Sought is the pressure at which TaVO4 (Cmmm) has a change in volume per atom of -2.29 % (within 0.30 %). Calculations with PW91 in SIESTA are used for this. Only the settings 5, 10, 15 and 20 GPa can be used for the runs.

A starting run at 10 GPa yields -4.26 %. The result is too low, and the direction cannot be told from a single run. At 20 GPa, -7.63 % is then found. From a straight line through the last two results, the target is expected near 4.2 GPa. The run is made at 5 GPa and gives -2.26 %. Since the tolerance is satisfied, the search stops at this point, after three runs.